### Matching a target elastic constant C13 within a set of crystals of space group P3m1

We want to find, among 12 crystals of space group P3m1, one with an elastic constant C13 of 102 GPa (within 4 GPa). Each candidate is calculated in turn using PET-OMAD-S in UPET.

From earlier calculations, the formation energy of each candidate is already known:

| candidate | formation energy (eV/atom) |
|---|---|
| Al6PN5 | -1.190 |
| TiTaNb2C2 | -0.616 |
| NbSi3C4 | -0.095 |
| SiSn2Pb | 0.205 |
| BeCd3Se2S2 | -0.610 |
| TiWC | -0.540 |
| Ge2SnPb | 0.161 |
| Mg3Sn3SeS5 | -0.910 |
| Al3As2P | -0.471 |
| Al2GaAs2N | -0.374 |
| BeCd2TeSe2 | -0.496 |
| Zr2HfTaN4 | -1.776 |

For crystals of space group P3m1, earlier results show that those with a higher formation energy mostly have a lower elastic constant C13. That helps decide which candidate to try next.

For the first calculation I took Zr2HfTaN4. The result is 149 GPa. Since the result is too high, I moved to a crystal with a higher formation energy, namely Al6PN5 (-1.190 eV/atom), which gives 100 GPa. With this result the crystal counts as a match for 102 GPa, and no further candidates need to be checked.